Objective: a lattice parameter c of 3.0894 Å ± 0.0030 Å for ZnF2 (rutile), reached by adjusting the pressure. Method: PET-MAD-S 1.6, run in UPET 0.3.1. Runs can only be made at the following settings: 0, 3, 6, 9 and 12 GPa.

Run 1 at 0 GPa: 3.1293 Å.
The result so far is too high, and pressure usually shortens the lattice parameters. On that basis the search continues with 6 GPa, which returns 3.1014 Å.
A straight line through the two latest points meets the target near 8.6 GPa, so 9 GPa is chosen. Result: 3.0884 Å.
The search ends here, since the result is close enough to the target. Total: three runs.